Finding a crystal with a chosen volume per atom among crystals that contain potassium

Among 9 crystals that contain potassium, we look for a volume per atom of 54.766 Å³, within 0.800 Å³. The volume per atom of each candidate is calculated in turn, with PET-MAD-S 1.6 in UPET 0.3.1.

Here are the candidates together with their known mean atomic mass.

| candidate | structure | mean atomic mass (u) |
|---|---|---|
| KAl2TlH8 | Cmmm | 25.5 |
| K2AgF4 | I4/mmm | 37.4 |
| KBaI3 | P4/mbm | 111.4 |
| K2PtSi2 | P-3m1 | 65.9 |
| K2SnCl6 | P4/mnc | 45.5 |
| KLiPbN2 | P-4m2 | 56.3 |
| K4ScTaCl12 | R-3m | 44.9 |
| KCdSb | P4/nmm | 91.1 |
| KInSn | half-Heusler | 90.9 |

Earlier results for crystals that contain potassium show that those with a higher mean atomic mass mostly have a larger volume per atom. We use this to guide the choice.

We begin with K2SnCl6, which gives 28.015 Å³. The result is below the target, so the next candidate should have a higher mean atomic mass. We take KBaI3, whose mean atomic mass is 111.4 u, and get 54.333 Å³. This crystal is the one we were looking for, since its result lies within the tolerance of the target.